## Density of BaSrHfTiO6 (I-4) and the biaxial strain in the (110) plane required for a given value

Calculations with PBEsol in VASP 6.6.1 are carried out at several values of the biaxial strain in the (110) plane until the density of BaSrHfTiO6 (I-4) lies within 0.020 g/cm³ of 6.889 g/cm³. The available runs are limited to the settings -2, -1, 0, +1 and +2 %.

The first calculation, at 0 %, yields 6.979 g/cm³. The value so far is too high. Since stretching a crystal usually lowers its density, the next setting is +2 %, which gives 6.789 g/cm³. A straight line through the last two runs reaches the target at about +0.9 %. The nearest available setting, +1 %, gives 6.882 g/cm³. That result lies within the tolerance, and the search is complete.